Search for the biaxial strain in the (0001) plane that brings the minimum direct gap of Ga3InO6 (R3) to 2.00 eV, within 0.02 eV. The values are calculated with PBEsol in ABINIT. Runs can be made only at -2, -1, 0, +1 and +2 %. Settings in between cannot be run.

At 0 %, the first run gives 2.23 eV. Too high. A single run cannot tell which way to go. The next run is at +1 %: 2.13 eV. From the last two runs, a straight line puts the target at about +2.3 %. At +2 % the value is 2.00 eV. The target was 2.00 eV. This result is within the tolerance, so the search ends.

For reference, all runs are shown below in order of execution.

| strain (%) | minimum direct gap (eV) |
|---|---|
| 0 | 2.23 |
| 1 | 2.13 |
| 2 | 2.00 |